# Search over biaxial strain in the (001) plane for the minimum direct gap of MgTi2O5 (Cmcm)

Sought: the biaxial strain in the (001) plane that gives MgTi2O5 (Cmcm) a minimum direct gap of 2.624 eV ± 0.010 eV. Method: RPBE. Program: SIESTA. All structures had been relaxed with PBE before these calculations. Calculations are available only at 0, +1, +2 and +3 %.

The search begins at +1 % with a result of 2.782 eV.

Above target, direction unknown. A second run at 0 % gives 2.862 eV.

By a linear estimate from the two latest runs, the target lies at about +3.0 %. The run is made at +3 %, the nearest possible setting, and gives 2.619 eV.

The deviation from the target 2.624 eV is within the tolerance, so the search stops here.